**Target volume per atom for Mg3ZnO4 (Pmmm): a search over biaxial strain in the (100) plane**

This workflow looks for the biaxial strain in the (100) plane that brings the volume per atom of Mg3ZnO4 (Pmmm) to 9.37 Å³, allowing a deviation of 0.02 Å³, and answers the question with PET-OMat-S+D3(BJ) calculations in UPET. Runs are possible only at the following settings: -1, 0, +1 and +2 %.

The search begins at +1 %, where the calculation gives 9.64 Å³. The latest result is too high. The next setting is taken from the side indicated by the fact that stretching a crystal usually gives it more volume, so the search proceeds to 0 %, where the value is 9.50 Å³. The linear estimate from the last two runs is about −0.9 %. Taking the nearest available setting, −1 %, the calculation gives 9.36 Å³. This result lies within the tolerance around the target of 9.37 Å³, so the search stops here after three runs.

The following table gathers the runs from the preceding steps, kept in the order in which they were made.

```
strain (%)  volume per atom (Å³)
1                           9.64
0                           9.50
−1                          9.36
```